I look for a bulk modulus of 126 GPa, within 10 GPa, among 10 crystals of space group P4/mmm. The calculations are done with SevenNet-0 in SevenNet 0.13.0, one crystal at a time. Here is the volume per atom of each candidate, as found in earlier calculations.

```
candidate   volume per atom (Å³)
TaMoC2                     10.92
ZrNbPb2O6                  14.44
HfTiN2                     10.74
TaNbCo6                    12.10
Mg6CdSn                    22.47
KLaCd2O4                   16.84
Ba2Zr3PbO9                 15.24
TaNbC2                     11.34
Sr2NbRuO6                  13.23
CaZrAl2O6                  10.06
```

Among crystals of space group P4/mmm, a larger volume per atom has mostly gone with a lower bulk modulus in earlier results, so I let that steer the search.

1. For TaMoC2, the first candidate, I find 300 GPa.
2. Too high, then. I move to KLaCd2O4, whose volume per atom is larger at 16.84 Å³, and get 50 GPa.
3. A straight line through the last two results puts the target at a volume per atom of about 15.04 Å³. Of the crystals left, Ba2Zr3PbO9 comes nearest, at 15.24 Å³, and it gives 154 GPa.

I was aiming for 126 GPa. By the guiding rule and what I have computed, the volume per atom of the crystal I am after should lie between 15.24 Å³ and 16.84 Å³. None of the remaining candidates sits in that interval, so I end the search. The closest was Ba2Zr3PbO9, at 154 GPa.